The aim is to find the biaxial strain in the (0001) plane at which GaS (R-3m) has a minimum optical phonon frequency of 49.4 cm⁻¹, within 0.4 cm⁻¹. Each run is a SevenNet-0+D3(BJ) calculation in SevenNet 0.13.0. Runs are possible at -2.4, -1.2, 0, +1.2 and +2.4 % only.

The first run, at 0 %, gives 51.5 cm⁻¹. This is above the target. One run does not show which way to go, so a second run is made at -2.4 %. It gives 55.3 cm⁻¹. A straight line through the last two runs reaches the target at about +1.3 %. The nearest available setting is +1.2 %, which gives 49.1 cm⁻¹. This matches the target within tolerance. Three runs in total.

All runs described above are listed below in the order in which they were made.

```
strain (%)  min. optical phonon at Γ (cm⁻¹)
0                                      51.5
-2.4                                   55.3
1.2                                    49.1
```